**A target formation energy among crystals that contain niobium**

One candidate at a time, PBEsol calculations in Quantum ESPRESSO 7.5 give the formation energy of 9 crystals that contain niobium, until one reaches -0.7047 eV/atom within 0.0800 eV/atom. Values of the volume per atom, known from earlier calculations, are available for every candidate:

| candidate | structure | volume per atom (Å³) |
|---|---|---|
| NbO2 | P4_2/mnm | 11.6 |
| Nb2GaRh | Pmmm | 15.5 |
| TaNbN2 | I4_1/amd | 10.5 |
| Sr2NbRuO6 | I4/m | 12.3 |
| Nb3W2Mo2 | Fmm2 | 16.3 |
| NbWS4 | Cmmm | 18.8 |
| NbMoN | P3m1 | 12.7 |
| Hf2NbCN2 | Imm2 | 11.4 |
| TaNbS5 | I4mm | 33.6 |

Among crystals that contain niobium, a larger volume per atom mostly goes with a higher formation energy, according to earlier results. This guides the choice of candidates. First calculated is TaNbS5. Its formation energy comes out as -0.5060 eV/atom. Since the value is above the target, a crystal with a smaller volume per atom is chosen next. This is NbWS4, at 18.8 Å³, and it gives -0.7213 eV/atom. The result is close enough to the target, and the search stops at this crystal.